**Search among crystals of space group Cmmm for a prescribed maximum zone-centre phonon frequency without LO shift**

Which of 12 crystals of space group Cmmm has a maximum zone-centre phonon frequency without LO shift of 173.6 cm⁻¹ within 20.0 cm⁻¹? To answer this, the maximum zone-centre phonon frequency without LO shift was calculated candidate by candidate using PBEsol in the unnamed code.

The candidates and their mean nearest-neighbour distances, as obtained in earlier calculations, are as follows.

\begin{tabular}{lr}
\hline
candidate & mean nearest-neighbour distance (Å) \\
\hline
TiMo3 & 2.69 \\
Al7Ag & 2.80 \\
TaNb & 2.84 \\
NbMoSi4 & 2.64 \\
SiSn3O8 & 1.91 \\
TiCo2Mo & 2.58 \\
Co2WMo & 2.61 \\
Li2CdCo6Si3 & 2.37 \\
Al3Rh5 & 2.55 \\
W2SiGe & 2.54 \\
V5Ru & 2.54 \\
NbRuO4 & 2.00 \\
\hline
\end{tabular}

Within crystals of space group Cmmm, earlier results link a larger mean nearest-neighbour distance to a lower maximum zone-centre phonon frequency without LO shift in most cases. The candidates were chosen on this basis.

The first candidate is V5Ru, with a maximum zone-centre phonon frequency without LO shift of 310.1 cm⁻¹. The value lies above the target. Al7Ag, whose mean nearest-neighbour distance is larger at 2.80 Å, was calculated next and gives 324.2 cm⁻¹. Contrary to the expected trend, the result for Al7Ag is further from the target. The mean nearest-neighbour distance is therefore not all that counts. Further candidates were calculated. To lower the result, a candidate with a larger mean nearest-neighbour distance was selected: TaNb, with 2.84 Å. It gives 171.9 cm⁻¹. The result matches the target of 173.6 cm⁻¹ within the tolerance, so this is the crystal sought.